### Pressure required for a given lattice parameter c of TaSiSnC (P3m1)

At which pressure does the lattice parameter c of TaSiSnC (P3m1) equal 22.464 Å, within 0.020 Å? CHGNet 0.3.0 calculations in the chgnet package are used to answer this. Runs are available at 0, 5, 10, 15 and 20 GPa and at no intermediate or further settings.

At 20 GPa, the first calculation gives 22.390 Å.

The result so far is too low. Since pressure usually shortens the lattice parameters, the next run used 15 GPa, which gave 22.464 Å.

This meets the target within the tolerance. The search stops here, with two runs made in total.